Which of 14 crystals of space group P-4m2 that contain selenium has a bulk modulus of 25.14 GPa, within 2.00 GPa? The bulk modulus is calculated for one candidate at a time, with PET-OMAD-S in UPET.

The table below shows the volume per atom for each candidate. The values come from earlier calculations.

```
candidate   volume per atom (Å³)
CsKMgSe2                   33.39
HgCdSe2                    28.46
Cd2SeS                     26.38
Mg2SeS                     24.29
Be4Te3Se                   20.76
Mg2TeSe                    29.59
ZnCdSe2                    25.13
Zn6Te3SeS2                 23.95
ZnBeSe2                    19.52
Zn2TeSe                    25.13
Zn2SeS                     20.74
Cd4Te3Se                   32.64
Be2SeS                     15.49
Zn2SeO                     16.39
```

We choose candidates using a trend in earlier results for crystals of space group P-4m2 that contain selenium. In these, the bulk modulus is mostly lower when the volume per atom is larger.

The first candidate is Mg2TeSe. Its bulk modulus comes out at 38.40 GPa.

The result is above the target. The next choice is CsKMgSe2, with a larger volume per atom of 33.39 Å³. It gives 26.52 GPa.

The result is close enough to the target of 25.14 GPa. This crystal is the answer, found after two runs.